The goal is a minimum direct gap of 0.77 eV for W2TeSe2S (P3m1), within 0.02 eV. We vary the biaxial strain in the (0001) plane and calculate with r2SCAN+D3(BJ) in VASP 6.6.1. Calculations are available only at -0.8, 0, +0.8 and +1.6 %.

The first run, at 0 %, gives 0.87 eV. The result is too high. To find the direction, we run at -0.8 % and obtain 0.99 eV. The last two runs suggest, by a straight line, about +0.67 %. The closest setting we can use is +0.8 %. It yields 0.76 eV. This is within the tolerance of the target, so the search stops.

Below, the runs appear in the order in which they were carried out.

```
strain (%)	minimum direct gap (eV)
0	0.87
-0.8	0.99
0.8	0.76
```